The question was which of 12 crystals of three elements has a band gap of 6.945 eV, within 0.300 eV. We calculated the band gap for one candidate at a time with GLLB-SC in GPAW. We did not relax the structures again. They had been relaxed earlier with LDA.

We used the known mean atomic mass of the candidates, listed here.

```
candidate	structure	mean atomic mass (u)
Si2CO6	C2	18.2
MgSiO3	R-3	20.1
NaNbO3	cubic perovskite	32.8
ScAl5N6	R3	22.0
Na4Br2O	I4/mmm	38.3
TiSi5N8	I-4	21.5
SiGeO4	C2	27.5
ZrTiO4	Cmmm	33.8
MgHgSe2	R3m	95.7
ZrSi5N8	I-4	24.6
TiSi2O6	C222	22.2
Cs2TeCl6	Fm-3m	67.3
```

Among crystals of three elements, a higher mean atomic mass had mostly gone with a smaller band gap in earlier results, and we chose candidates accordingly.

First calculated was NaNbO3, with a band gap of 3.904 eV. This was too low, so a crystal with a lower mean atomic mass came next: Si2CO6, whose mean atomic mass is 18.2 u. It gave 10.328 eV. Joining the last two results by a straight line gave a mean atomic mass of about 25.9 u. We took ZrSi5N8, the nearest remaining candidate at 24.6 u, and got 5.763 eV. Following a straight line through the last two points, we aimed for a mean atomic mass of about 22.9 u. The nearest remaining crystal, TiSi2O6 at 22.2 u, gave 6.971 eV. The result was within the tolerance, and the search ended with this crystal.